# NiPt (R-3m): Fermi velocity against biaxial strain in the (0001) plane

At which biaxial strain in the (0001) plane does the Fermi velocity of NiPt (R-3m) reach 3.219 ×10⁵ m/s, within 0.010 ×10⁵ m/s? Calculations with PBE in FLEUR MaX-R8.1 answer this. We can run the calculation at -1, 0, +1 and +2 % only.

The first run is at 0 %. It gives 3.278 ×10⁵ m/s. This is too high. One run does not show which way to go. So a second run is made at −1 %. It gives 3.346 ×10⁵ m/s. A linear estimate from the last two runs gives about +0.9 %. The closest setting we can use is +1 %. The result is 3.214 ×10⁵ m/s. This is within the tolerance. The search ends.

The runs are collected in the following table, in the order they were made.

\begin{tabular}{lr}
\hline
strain (\%) & mean Fermi velocity (×10⁵ m/s) \\
\hline
0 & 3.278 \\
-1 & 3.346 \\
1 & 3.214 \\
\hline
\end{tabular}